A target bulk modulus among crystals of two elements

Here the search runs over 12 crystals of two elements. The aim is a bulk modulus of 178.70 GPa, within 6.00 GPa, and each candidate is calculated separately with PET-MAD-S 1.6+D3(BJ) in UPET 0.3.1. Earlier calculations give the mean nearest-neighbour distance of every candidate. These values are collected in the following table.

```
candidate	structure	mean nearest-neighbour distance (Å)
GeC	wurtzite	1.9687
HgTe	zinc blende	2.8297
Mg2Si	antifluorite	2.7245
SnO2	Pa-3	2.0771
ZnTe	P6_222	2.6747
GaSe	R3m	2.4478
GaSb	zinc blende	2.6427
FeP2	Pnnm	2.2276
ZnO	P4_2/mnm	1.9294
TiS3	P2_1/m	2.2388
SrTe	rock salt	3.3236
AlP	R-3m	2.3030
```

Earlier results for crystals of two elements show that those with a larger mean nearest-neighbour distance mostly have a lower bulk modulus. This guides the choice of the next candidate.

The search starts with GaSb. Its bulk modulus is 51.31 GPa. This is too low, so the next candidate should have a smaller mean nearest-neighbour distance: GeC, with a mean nearest-neighbour distance of 1.9687 Å. It gives 182.42 GPa. With this, the crystal that matches the target of 178.70 GPa has been found.